### Control of the mean nearest-neighbour distance of Si3GeC4 (P3m1) by biaxial strain in the (0001) plane

PBEsol calculations with Quantum ESPRESSO locate the biaxial strain in the (0001) plane giving Si3GeC4 (P3m1) a mean nearest-neighbour distance of 1.8807 Å (tolerance 0.0007 Å). The accessible settings are restricted to -1.5, -1, -0.5 and 0 %.

A first calculation at 0 % yields 1.8941 Å.

The result so far is too high. Given that stretching a crystal usually moves its atoms apart, -1 % is run next and yields 1.8863 Å.

The last two results, joined by a straight line, meet the target near -1.72 %. At -1.5 %, the closest available setting, the value is 1.8808 Å.

The result lies within tolerance, so the search stops after three runs.